Finding a target electron affinity among films with (11-20) faces

Among 9 films with (11-20) faces, we look for one whose electron affinity equals 3.156 eV within 0.030 eV. GPAW calculates the electron affinity at the PBE0@PBE level for one candidate at a time. These calculations use structures previously relaxed with PBEsol.

The table below lists the band gap of each candidate from earlier calculations.

| candidate | crystal structure | film | band gap (eV) |
|---|---|---|---|
| MgZnSe2(11-20) | P3m1 | 4.1 Å | 4.61 |
| GaAl3N4(11-20) | P3m1 | 7.8 Å | 4.39 |
| AlBAs2(11-20) | R3m | 3.7 Å | 2.90 |
| MgCdTe2(11-20) | P3m1 | 9.2 Å | 3.52 |
| AlIn2Sb3(11-20) | P3m1 | 9.1 Å | 1.91 |
| Si(11-20) | P6_3/mmc | 11.5 Å, H-capped | 2.40 |
| ZnSe(11-20) | wurtzite | 6.0 Å | 4.06 |
| CsK3Na2Br6(11-20) | – | 7 Å, Na at the surface | 5.72 |
| Cd2PI(11-20) | P3m1 | 10.9 Å | 2.43 |

Within films with (11-20) faces, a larger band gap mostly means a smaller electron affinity, as earlier results show. This trend steers the selection.

The first calculation, for ZnSe(11-20), returns an electron affinity of 2.924 eV.

The value undershoots, so we select MgCdTe2(11-20), whose band gap of 3.52 eV is smaller. This gives 2.955 eV.

That is too low, so the next candidate has a smaller band gap: AlBAs2(11-20), at 2.90 eV. It gives 3.352 eV.

The search ends without a match. The results so far and the search rule put the wanted crystal at a band gap between 2.90 eV and 3.52 eV, but no untried candidate falls in that range. The closest result belongs to AlBAs2(11-20), at 3.352 eV.